## Which of the films with (10-10) faces has the wanted surface energy

The target is a surface energy of 3.337 J/m², within 0.100 J/m². There are 11 films with (10-10) faces to choose from. Candidates are calculated one by one, using PBE in VASP. The table below shows the mean nearest-neighbour distance for each candidate. These values come from earlier calculations.

| candidate | crystal structure | film | mean nearest-neighbour distance (Å) |
|---|---|---|---|
| LiC6(10-10) | P6/mmm | 3.7 Å | 1.474 |
| ZrHfC2(10-10) | R-3m | 3.8 Å | 2.172 |
| TiWC2(10-10) | R-3m | 4.4 Å | 1.999 |
| Al3Ga2InSb6(10-10) | P31m | 20.0 Å | 2.695 |
| TaMoN2(10-10) | P-3m1 | 10.0 Å | 2.148 |
| NiPt(10-10) | R-3m | 5.5 Å | 2.535 |
| Pb3Te2Se(10-10) | P-3m1 | 15.8 Å | 3.051 |
| WC(10-10) | NiAs type | 10.1 Å | 2.165 |
| Hf2NbN3(10-10) | P-3m1 | 8.3 Å | 2.116 |
| LiMg2(10-10) | R32 | 9.5 Å | 3.051 |
| NiTe2(10-10) | CdI2 type | 10.0 Å | 2.537 |

Earlier results for films with (10-10) faces show a trend. Those with a larger mean nearest-neighbour distance mostly have a lower surface energy. This guides the choice. The first candidate is NiTe2(10-10). Its surface energy comes out at 0.396 J/m². This lies below the target. A smaller mean nearest-neighbour distance should help. TiWC2(10-10) is taken next, with a mean nearest-neighbour distance of 1.999 Å. The result is 3.376 J/m². That is close enough to 3.337 J/m². So this crystal is the answer. It took two runs.